The question addressed here is at which biaxial strain in the (001) plane the density of MgS (rock salt) reaches 2.592 g/cm³, within 0.006 g/cm³. It is answered by PBEsol calculations in CP2K. Only the settings -1.5, -0.75, 0, +0.75 and +1.5 % are accessible to the calculations.

At 0 %, the first calculation yields 2.622 g/cm³. The current value is too high. It is known that stretching a crystal usually lowers its density. The search therefore moves to +0.75 %, which yields 2.591 g/cm³. The result is within the tolerance, so the search is complete after two runs. The setting at which the value would be exactly 2.592 g/cm³ is estimated by interpolation as about +0.726 %.